# Finding among crystals of three elements a crystal with a given maximum zone-centre phonon frequency without LO shift

This search looks among 10 crystals of three elements for one whose maximum zone-centre phonon frequency without LO shift equals 381.7 cm⁻¹, within 10.0 cm⁻¹. Candidates are calculated one after the other with PET-OMat-S in UPET. Previous calculations have determined the volume per atom of each candidate. These values are collected in the table below.

| candidate | structure | volume per atom (Å³) |
|---|---|---|
| NbMo5N6 | C2/m | 10.214 |
| TlIr2Si2 | P-3m1 | 17.427 |
| TiAl2Ru3 | P-3m1 | 13.939 |
| Cd2SeS | P-4m2 | 27.974 |
| Ru2SiGe3 | P3m1 | 17.247 |
| Ni8Si5Ge3 | Pm | 12.689 |
| Hf3Si3N8 | R-3m | 10.974 |
| ZnCuS2 | P3m1 | 18.931 |
| CoRu2Si6 | P-3m1 | 14.458 |
| MnAlRu6 | P4/mmm | 13.616 |

For crystals of three elements, earlier results indicate that the maximum zone-centre phonon frequency without LO shift is mostly lower where the volume per atom is larger. The search uses this to decide which candidate to try. The first crystal to be calculated is Cd2SeS, and the result is 235.7 cm⁻¹. To bring the value up, the next candidate should have a smaller volume per atom. The choice is ZnCuS2, at 18.931 Å³, which gives 307.8 cm⁻¹. Since the value is too low, a candidate with a smaller volume per atom is chosen next. This is Ru2SiGe3, whose volume per atom is 17.247 Å³, and its result is 287.8 cm⁻¹. Contrary to the rule of thumb, Ru2SiGe3 lies further from the target than the previous candidate. This shows that the volume per atom is not the only factor, and the search goes on. Since the value is too low, a candidate with a smaller volume per atom is chosen next. This is CoRu2Si6, whose volume per atom is 14.458 Å³, and its result is 338.8 cm⁻¹. The last two results, joined by a straight line, meet the target at a volume per atom of about 12.112 Å³. Of the remaining crystals, Ni8Si5Ge3 (12.689 Å³) is closest. It gives 379.3 cm⁻¹. With this result inside the tolerance, the crystal is identified, and the workflow stops after five runs.